I am looking for a crystal among 13 crystals that contain germanium whose mean nearest-neighbour distance is 2.0099 Å, give or take 0.0300 Å. Each candidate is calculated separately with CHGNet 0.3.0 in the chgnet package.

For each candidate I already have the mean atomic mass:

| candidate | mean atomic mass (u) |
|---|---|
| Si4GeC3 (P-43m) | 28 |
| GeO2 (I4_1/amd) | 35 |
| Si3Ge4Sn (Cm) | 62 |
| SiGe (Pmma) | 50 |
| Si3Ge (P-4m2) | 39 |
| ScFeGe (P-62m) | 58 |
| CuAgHgGeSe4 (Ama2) | 95 |
| TiNbGe4 (F222) | 72 |
| EuZn2Ge2 (P4/nmm) | 86 |
| Si3GeO8 (C2/m) | 24 |
| Si5Ge (P-3m1) | 36 |
| Ru4SiGe (P-6m2) | 84 |
| ZnCdGeO4 (Pmc2_1) | 45 |

Among crystals that contain germanium, a higher mean atomic mass has mostly gone with a larger mean nearest-neighbour distance in earlier results, so I chose the next candidate on that basis.

1. The first calculation, for TiNbGe4, gives a mean nearest-neighbour distance of 2.6834 Å.
2. That is too high, so the next candidate should have a lower mean atomic mass. I chose Si4GeC3, whose mean atomic mass is 28 u. It gives 1.9896 Å.

The result meets the target value 2.0099 Å, so this is the crystal I was looking for.